Selection among crystals that contain lithium by band gap

A crystal is sought among 12 crystals that contain lithium whose band gap lies within 0.300 eV of 4.099 eV. The candidates are calculated in turn with HSEsol, run in VASP. Before these calculations, the structures had been relaxed with a different method, PBEsol.

The following table gives the known mean atomic mass of every candidate.

```
candidate       structure  mean atomic mass (u)
Li2WSnTe6              R3                   108
LiSi2N3            Cmc2_1                    18
Li2O                Pn-3m                    10
LiMgPO4              Pnma                    18
CaLi2GeO4           I-42m                    24
Li2Te        antifluorite                    47
LiZnPTe2Se2            C2                    74
LiAl10CuO16          P2/m                    21
LiTaNbHO6              R3                    38
SrLi4N2          I4_1/amd                    20
LiCdBi       half-Heusler                   109
Li2HF                C2/m                     8
```

For crystals that contain lithium, earlier results suggest that a higher mean atomic mass usually comes with a smaller band gap, so the choice follows that trend.

1. For Li2Te, chosen first, the result is 3.081 eV.
2. The value is too low. Moving to a lower mean atomic mass, we calculate CaLi2GeO4, whose mean atomic mass is 24 u, and obtain 6.025 eV.
3. The last two points, taken on a straight line, give about 39 u as the mean atomic mass for the target. The nearest remaining crystal is LiTaNbHO6, at 38 u, and it yields 4.369 eV.

With a result this close to 4.099 eV, this crystal is the one looked for, and the search is complete.